A target density of states near the Fermi level among crystals of space group Pmmm

Which of 8 crystals of space group Pmmm has a density of states near the Fermi level of 0.563 states/eV per atom, within 0.030 states/eV per atom? We calculate density of states near the Fermi level for one candidate at a time, at the revPBE level with GPAW. The structures used here come from relaxations with PBE. Below, the candidates are listed with their known mean atomic mass.

| candidate | mean atomic mass (u) |
|---|---|
| Sc2Cu3Ru3C2 | 60.8 |
| MnCoPd2 | 81.7 |
| CoNiPdRu | 81.3 |
| Co2NiIr | 92.2 |
| HfTaV2Si4 | 71.7 |
| CaNiSO | 36.7 |
| TiCoCu2 | 58.5 |
| HfTaMo2Si4 | 83.0 |

The choice of candidates relies on a trend from earlier results for crystals of space group Pmmm: a higher mean atomic mass mostly goes with a higher density of states near the Fermi level.

The calculation for CoNiPdRu comes first and returns 1.239 states/eV per atom. Since the value is too high, TiCoCu2 is tried next, having a lower mean atomic mass of 58.5 u. It yields 0.609 states/eV per atom. Next is CaNiSO, whose mean atomic mass of 36.7 u is lower. Its result is 0.544 states/eV per atom. This crystal is the one sought, and the search ends after three runs.